At what biaxial strain in the (0001) plane does Ag3AsSe3 (R3c) have a band gap of 1.376 eV, within 0.010 eV? HSE06@PBE runs in GPAW 26.7.0 are used to find out. Before these calculations, all structures had been relaxed with r2SCAN. At -1.5, -0.75, 0, +0.75 and +1.5 % a run is possible, and at no other setting.

A first calculation at 0 % returns 1.402 eV. Too high so far. With a single point the direction is unknown, so +1.5 % is tried next, giving 1.526 eV. That moved away from the target. On the other side, at −0.75 %, the value is 1.331 eV. No setting hits the target. −0.75 % and 0 % are neighbours, and 1.376 eV lies between their results, but neither result is within the tolerance. Closest is 0 %, with 1.402 eV. A straight line between the two reaches 1.376 eV at about −0.27 %.